**Locating the strain along [001] under uniaxial stress at which BaTiO3 (P4mm) reaches a target volume per atom**

For BaTiO3 (P4mm), we vary the strain along [001] under uniaxial stress until the volume per atom matches 13.315 Å³ within 0.020 Å³. All runs use PBE in GPAW. The available settings are limited to -4.5, -3, -1.5 and 0 %.

We start at 0 % and obtain 13.429 Å³. So far the result is too high. From physics, stretching a crystal usually gives it more volume. This points to -3 %, and the run gives 13.198 Å³.

The last two runs define a straight line that meets the target at about -1.5 %. We therefore calculate at -1.5 %, the nearest option, which gives 13.313 Å³. The result meets the target of 13.315 Å³ within the tolerance, so the search stops after three runs.